Finding the biaxial strain in the (001) plane that gives TaAs (I4_1md) a chosen in-plane stress

Our question concerns TaAs (I4_1md): which biaxial strain in the (001) plane yields an in-plane stress of -2.42 GPa within 0.30 GPa? We proceed by running PBE calculations in CP2K. Calculations are available only at -1, -0.5, +0.5 and +1 %, so the answer has to be one of these settings.

Starting at -1 %, we find -3.10 GPa. -0.5 % is the next choice: the value is too low, and more stretching needs more tensile stress. It yields -1.59 GPa. Neither -1 % nor -0.5 % gives a result within the tolerance, although -2.42 GPa lies between their results and the two are adjacent settings. The best we can report is -1 %, with -3.10 GPa. A linear estimate places the target near -0.77 %.